Which of 12 crystals of four elements has an effective hole mass of 2.0 mₑ, within 0.1 mₑ? We calculate the effective hole mass for one candidate at a time with PBEsol in Quantum ESPRESSO.

Earlier calculations give the band gap of every candidate. The values are listed below.

| candidate | structure | band gap (eV) |
|---|---|---|
| Sr2ZrTiO6 | Amm2 | 2.79 |
| Mg3ZnGe4O12 | C2 | 2.36 |
| BaMo2Se2O11 | Cmc2_1 | 2.43 |
| ZnInSiN3 | Cc | 1.57 |
| AlIn2AsP2 | Imm2 | 0.97 |
| ScGa2BiO6 | R3 | 2.97 |
| VCu3SeS3 | R3m | 0.96 |
| Sc2AlInN4 | Cm | 1.28 |
| Ba2WPbO6 | I4/m | 1.97 |
| Mg2Hg2SeS3 | Fmm2 | 0.86 |
| TiSi2SnO8 | Immm | 1.89 |
| CdSiH2O4 | Pm | 2.27 |

For crystals of four elements, earlier results link the two properties. Those with a larger band gap mostly have a larger effective hole mass. The next candidate is chosen on this basis.

The search begins with BaMo2Se2O11, which gives 3.7 mₑ. Too high. We pick a candidate with a smaller band gap, Sc2AlInN4 (1.28 eV). The result is 0.5 mₑ. The last two results give a linear estimate: a band gap of about 1.82 eV. Of the candidates left, TiSi2SnO8 is closest, at 1.89 eV. It gives 1.6 mₑ. A straight line through the last two results puts the target at a band gap of about 2.11 eV. Among those left, Ba2WPbO6 comes nearest (1.97 eV). It gives 0.4 mₑ. Ba2WPbO6 goes the wrong way. The band gap alone does not decide the result. We continue. Since the result lies below the target, I choose a candidate with a larger band gap. It is Mg3ZnGe4O12 (2.36 eV), and the result is 1.9 mₑ. This crystal meets the target of 2.0 mₑ. The search ends here.